We want the thickness of a film with (100) faces that brings the mean nearest-neighbour distance of CrO2 (P4_2/mnm) to 1.778 Å, give or take 0.003 Å. Calculations with PBEsol, run in Quantum ESPRESSO, are used to find it. For reference, the available settings are 4.4, 6.6, 8.8 and 11 Å, and no others.

We begin at 8.8 Å, which gives 1.824 Å. The value is above the target. With only one point the direction is unknown, so we try 6.6 Å, which gives 1.820 Å. That step helped but fell short, and the next run goes on to 4.4 Å. Result: 1.780 Å. That is within the tolerance of the target, so the search stops here after three runs.